Calculations with PBEsol in VASP 6.6.1 are used to track down the biaxial strain in the (001) plane at which the electronic permittivity of SnSiO4 (Cmmm) comes to 4.05, allowing a margin of 0.01. Because runs can only be performed at -0.75, 0, +0.75 and +1.5 %, the question comes down to choosing among these settings.

The first run, at 0 %, gives 4.08. That is too high, but a single run does not reveal which way to go, so a second run follows at +1.5 %. It gives 4.15. On a linear estimate, the target lies at about -0.64 %. The nearest setting that can be used is -0.75 %, and it gives 4.05. This is within the tolerance of the target value, so no further runs are needed.